The question addressed here is at which pressure the lattice parameter c of SrTi2PbS6 (P4/mmm) comes to 9.4714 Å within 0.0050 Å. Calculations with PET-MAD-S 1.6 in UPET 0.3.1 provide the answer. Runs can be carried out at 0, 1, 2 and 3 GPa, and at no other setting.

The first run, at 0 GPa, gives 9.5433 Å. The value obtained so far is too high. Since pressure usually shortens the lattice parameters, the next run uses 1 GPa, which gives 9.5050 Å. A linear estimate from the last two results places the target near 1.9 GPa. The closest setting available, 2 GPa, yields 9.4683 Å. The result therefore matches the target of 9.4714 Å within the tolerance, and no further runs are needed.